The task: find which of 10 films that contain antimony reaches an electron affinity of 3.89 eV, within 0.02 eV, calculating one candidate at a time with WC in GPAW 26.7.0. The crystal structures come from an earlier relaxation with r2SCAN.

For each candidate, the band gap is known from earlier calculations:

```
candidate	crystal structure	film	band gap (eV)
B3SbAs2(11-20)	P3m1	3.5 Å	1.16
GaSb(10-10)	wurtzite	7.5 Å	0.53
AlGaSbAs(11-20)	R3m	8.3 Å	0.85
Ga5Sb3As2(100)	Imm2	8.4 Å	0.82
Al2InSb3(100)	I-4m2	11.1 Å	0.53
Ga3In2Sb5(100)	Imm2	4.4 Å	1.07
Al4InSb4P(100)	I-4	19.2 Å	0.66
GaIn2SbAs2(010)	Imm2	19.3 Å	0.29
PbSbS2Br(100)	C2/m	20.5 Å	0.63
InSb(11-20)	wurtzite	9.2 Å	1.08
```

In earlier results for films that contain antimony, band gap and electron affinity mostly move in opposite directions, a larger band gap coming with lower values of electron affinity. The next candidate is chosen accordingly.

The search starts with Al2InSb3(100): 4.20 eV.

The value is too high, so AlGaSbAs(11-20) is tried next for its larger band gap of 0.85 eV. It gives 4.09 eV.

This is above the target. A candidate with a larger band gap should help, and Ga3In2Sb5(100) has one, at 1.07 eV. Its result is 3.67 eV.

No untried candidate has a band gap between 0.85 eV and 1.07 eV, the range indicated by the results and the search rule. The search therefore ends without a hit. Of the crystals tried, AlGaSbAs(11-20) came closest, at 4.09 eV.